Here we search 12 crystals of space group P4mm for a maximum atomic spin moment of 2.5 μB. The tolerance is 0.1 μB. We calculate one candidate after the other with PBE in SIESTA 5.4.2.

From earlier calculations, each candidate has a known mean nearest-neighbour distance. The table collects them.

\begin{tabular}{lr}
\hline
candidate & mean nearest-neighbour distance (Å) \\
\hline
Zr2HfVN4 & 2.178 \\
MnFeNi2 & 2.465 \\
ZnCoNiSn & 2.595 \\
SrCaCr2Bi4 & 3.137 \\
FeNiPtW & 2.611 \\
FeCoNi2 & 2.476 \\
MnFeNi3Pt3 & 2.584 \\
CoNiCu2 & 2.481 \\
Zr2HfCrN4 & 2.162 \\
MnFeNi3Pd3 & 2.575 \\
TaFeNiPt & 2.610 \\
MnCu3Sb2 & 2.665 \\
\hline
\end{tabular}

To choose, we use what earlier results show for crystals of space group P4mm. Those with a larger mean nearest-neighbour distance mostly have a larger maximum atomic spin moment as well.

Our first calculation is for MnFeNi3Pd3. It gives 3.7 μB. We are above the target. So we look for a smaller mean nearest-neighbour distance. Zr2HfVN4, at 2.178 Å, gives 1.7 μB. That is too low. So next we pick a crystal with a larger mean nearest-neighbour distance: MnFeNi2, at 2.465 Å. It gives 2.4 μB. This is the crystal we were looking for.